The task was to find a crystal with a volume per atom of 13.5 Å³, within 0.6 Å³, among 9 crystals that contain fluorine. Calculations used PBE in VASP, one crystal after another. The mean atomic mass was already known for every candidate. It is listed below.

```
candidate,structure,mean atomic mass (u)
KHgF2,P4/mmm,69.4
SiF,P4/mmm,23.5
Y3Zr2F,P6/mmm,78.0
HoAuF4,Cmmm,73.0
Y2Si2F,I4/mmm,50.6
Y3Si2F,R-3m,57.0
SiF,P6_3/mmc,23.5
BaF2,fluorite,58.4
Si5F,F-43m,26.6
```

The choice followed earlier results for crystals that contain fluorine. In these, the volume per atom was mostly larger where the mean atomic mass was higher. The search began with Y3Si2F, which gave 27.7 Å³. The result was above the target. We chose SiF (P4/mmm), whose mean atomic mass was lower at 23.5 u. It gave 13.9 Å³. This crystal met the target of 13.5 Å³. The search ended.